Adjustment of the minimum direct gap of B2O3 (R-3c) by biaxial strain in the (0001) plane

This entry records the search for the biaxial strain in the (0001) plane at which the minimum direct gap of B2O3 (R-3c) reaches 7.30 eV, within 0.02 eV. Each run is a PBE0@PBE calculation performed in GPAW 26.7.0. The crystal structures had been relaxed with r2SCAN+rVV10 before these calculations were performed. Calculations are available only at the following settings: 0, +1, +2 and +3 %.

The search begins at 0 %, where the result is 7.64 eV. At the extreme setting used first, the value was too high. This leaves only the settings on one side to be tried. The run at +2 % gives 7.42 eV. The straight line defined by the last two runs meets the target at approximately +3.1 %. The next run is therefore made at +3 %, the nearest available setting, giving 7.31 eV. The result is within the tolerance, so no further run is needed. In total, three runs were made.